### Adjustment of the biaxial strain in the (11-20) plane for a chosen minimum direct gap of SiO2 (P6_222)

To find the biaxial strain in the (11-20) plane that gives SiO2 (P6_222) a minimum direct gap of 5.57 eV within 0.01 eV, I ran a series of PBE calculations with VASP. Only a fixed set of settings could be run, namely -0.8, 0, +0.8 and +1.6 %.

The starting point was 0 %, where the value came out as 5.73 eV.
The result lay above the target, and with only one run the direction was unclear. A run at +1.6 % gave 5.57 eV.
This is within the tolerance, so the search ended there after two runs.